Determination of the pressure at which Ni3Cu (Cu3Au type) attains a given maximum zone-centre phonon frequency without LO shift

Calculations with PBEsol in the unnamed plane-wave code are used to determine the pressure at which the maximum zone-centre phonon frequency without LO shift of Ni3Cu (Cu3Au type) equals 313.1 cm⁻¹, within 1.0 cm⁻¹. Calculations can be carried out at the following settings only: 0, 2, 4, 6 and 8 GPa.

A starting value of 295.6 cm⁻¹ is obtained at 0 GPa.

The value from the first run, made at a limiting setting, is too low. The search is thus confined to one side, and 2 GPa is tried next, giving 301.6 cm⁻¹.

A straight line through the last two runs reaches the target at about 5.8 GPa. The nearest available setting is 6 GPa, which gives 313.1 cm⁻¹.

The target of 313.1 cm⁻¹ is thus met within the tolerance, and the search is complete after three runs.